My question here is simple: what strain along [001] under uniaxial stress brings the volume per atom of Ga3AlN4 (Cm) to 11.52 Å³, give or take 0.02 Å³? To find out, I ran SevenNet-0 calculations in SevenNet 0.13.0. I could only run the calculations at -3, -1.5, 0, +1.5 and +3 %, so the answer has to come from those settings.

At 0 %, the result is 11.44 Å³. So far the value was too low. It is well established that stretching a crystal usually gives it more volume, so the next setting to try was +3 %, and it gave 11.60 Å³.

By a straight line through the last two points, the target should lie around +1.5 %. At +1.5 %, the nearest setting, the result is 11.52 Å³. That result lies within the tolerance, so three runs were all it took.